### Crystals that contain tellurium selected by their band gap

The aim is to find, among 12 crystals that contain tellurium, a crystal with a band gap of 1.27 eV, allowing 0.05 eV. Calculations with r2SCAN in VASP are done for one candidate after another. Earlier calculations provide the formation energy for all of the candidates, summarised in the table that follows.

```
candidate      structure  formation energy (eV/atom)
In3BiTe4Se2         Imm2                       -0.21
Ag2HgSiTe2SeO         Cm                       -0.44
Zn3Cd3Te4Se2          Pm                       -0.61
Zn3Be2TeS4           R3m                       -0.88
Zn3CdTeSeS2           Cm                       -0.75
Sc2TeO2           I4/mmm                       -3.03
GaInTe3             C2/m                       -0.25
GePb3Te4          P4/mmm                       -0.35
Zn2Cd3Te5           Imm2                       -0.56
GaTlTe2           I4/mcm                       -0.46
AgSbTe2           P4/mmm                       -0.04
Mg3Ag2P2Te        P4/mmm                       -0.36
```

For crystals that contain tellurium, earlier results indicate that the band gap is mostly smaller where the formation energy is higher. This relation helps in choosing which candidate to try.

The first candidate is GePb3Te4, and its band gap comes out as 0.78 eV. Being below the target, this result leads us to Zn3Be2TeS4, which has a lower formation energy of -0.88 eV/atom. The calculation returns 1.89 eV. A straight line through the last two results puts the target at a formation energy of about -0.58 eV/atom. Among the remaining candidates, Zn2Cd3Te5 comes nearest, at -0.56 eV/atom, and it gives 1.29 eV. Since this result falls within the tolerance, this is the crystal that was sought, found after three runs.